Target: a mean nearest-neighbour distance of 2.7082 Å, within 0.0300 Å, among 12 crystals that contain molybdenum. Candidates are calculated sequentially with r2SCAN in the unnamed code.

Below, the candidates are listed together with their mean atomic mass, which is known beforehand.

| candidate | mean atomic mass (u) |
|---|---|
| MoP (P6_3/mmc) | 63.5 |
| Nb2MoCN2 (P-6m2) | 53.6 |
| ScVMo2 (P2/m) | 71.9 |
| TaMoO4 (Cmmm) | 56.8 |
| Cu5RhMo2 (Amm2) | 76.6 |
| AlMo3 (Pm-3n) | 78.7 |
| MoSb (WC type) | 108.9 |
| TaCu5RhMo (Cm) | 87.2 |
| TiMoN (P3m1) | 52.6 |
| IrMo (Pmma) | 144.1 |
| MoN (WC type) | 55.0 |
| Ti4Mo4C5 (Cm) | 48.9 |

Earlier results for crystals that contain molybdenum show that those with a higher mean atomic mass mostly have a larger mean nearest-neighbour distance, and this guides the choice of the next candidate.

For the first candidate, TaMoO4, the result is 1.9996 Å.

Too low. The next choice is IrMo, whose mean atomic mass of 144.1 u is higher, and it yields 2.7126 Å.

With this result inside the tolerance, the crystal sought has been found.